We look for the pressure that brings the lattice parameter a of Ti2Ni (Fd-3m) to 11.133 Å (tolerance 0.007 Å), calculating with PBEsol in VASP. Only the settings 0, 1.5, 3, 4.5 and 6 GPa are available for runs.

The first run, at 6 GPa, gives 10.996 Å. So far the result is too low. It is known that pressure usually shortens the lattice parameters, so 4.5 GPa is the next setting to try. It gives 11.028 Å. A linear estimate from the last two points puts the target near -0.4 GPa. We run at 0 GPa, the closest setting, and get 11.130 Å. This meets the target of 11.133 Å within tolerance, and the search ends after three runs in total.